Finding the share of K replaced by Na that gives KNbS3 (R3m) its wanted band gap

At which share of K replaced by Na does the band gap of KNbS3 (R3m) reach 2.098 eV, within 0.004 eV? Calculations with PBE0@PBE in GPAW 26.7.0 answer this. The crystal structures come from an earlier relaxation with PBE. The available runs use 0, 33.3, 66.7 and 100 %, and nothing lies in between.

A first run at 100 % returns 2.010 eV. The search starts at the end of the available range, but the value there is too low. As a result, every remaining candidate lies on one side, and 66.7 % comes next. It yields 2.038 eV. The value moves toward the target without reaching it. A run further on, at 0 %, returns 2.098 eV. This lies within the tolerance, so the search stops after three runs.